Among 12 crystals that contain nitrogen, we seek a mean nearest-neighbour distance of 2.039 Å, allowing a deviation of 0.020 Å. Calculations with PBE in VASP 6.6.1 proceed one candidate at a time.

The following table lists the mean atomic mass of each candidate, which is known beforehand.

```json
[
  {"candidate": "InAlN2", "structure": "Cm", "mean atomic mass (u)": 42.45},
  {"candidate": "Ga5InN6", "structure": "R3", "mean atomic mass (u)": 45.62},
  {"candidate": "Ga3PN2", "structure": "Cmc2_1", "mean atomic mass (u)": 44.69},
  {"candidate": "Y4PN3", "structure": "Pm-3m", "mean atomic mass (u)": 53.58},
  {"candidate": "AlGa2Bi2N", "structure": "I-4m2", "mean atomic mass (u)": 99.73},
  {"candidate": "Ga3InSbN3", "structure": "Pmm2", "mean atomic mass (u)": 60.97},
  {"candidate": "TaV2CN2", "structure": "Amm2", "mean atomic mass (u)": 53.81},
  {"candidate": "Ti2Mo2CN", "structure": "I-4m2", "mean atomic mass (u)": 52.28},
  {"candidate": "HfCrN2", "structure": "Pmm2", "mean atomic mass (u)": 64.62},
  {"candidate": "AlIn3Sb3N", "structure": "Pmm2", "mean atomic mass (u)": 93.84},
  {"candidate": "Sc3Al2N5", "structure": "Immm", "mean atomic mass (u)": 25.89},
  {"candidate": "Zr2Ta3N5", "structure": "R-3m", "mean atomic mass (u)": 79.53}
]
```

For crystals that contain nitrogen, previous results indicate that mean atomic mass and mean nearest-neighbour distance mostly rise together, so that a higher mean atomic mass points to a larger mean nearest-neighbour distance. This serves as a guide in the search.

We begin with AlGa2Bi2N, which gives 2.433 Å. The value lies above the target. We therefore choose Ga3InSbN3, with a lower mean atomic mass of 60.97 u, and obtain 2.134 Å. The last two results, joined by a straight line, point to a mean atomic mass of about 48.65 u. Of the candidates left, Ga5InN6 (45.62 u) comes closest, and its calculation returns 1.984 Å. From a linear estimate through the last two points, the target requires a mean atomic mass near 51.25 u. The nearest remaining candidate is Ti2Mo2CN, at 52.28 u, which gives 2.030 Å. With this crystal the search reaches its goal. It takes four runs in all.